At what biaxial strain in the (100) plane does BaSrNb2O6 (P4/mmm) have a volume per atom of 14.02 Å³, within 0.03 Å³? This is determined by calculation, using SevenNet-l3i5 in SevenNet. Only the settings 0, +1, +2 and +3 % are available for calculation.

Starting at +2 %, the value obtained is 14.42 Å³. The result stands too high, and stretching a crystal usually gives it more volume. On that basis +1 % is chosen next and gives 14.22 Å³. Drawing a straight line through the two most recent results puts the target near 0.0 %. At 0 %, the closest available setting, the result is 14.02 Å³. That lies within tolerance, and no further runs are needed.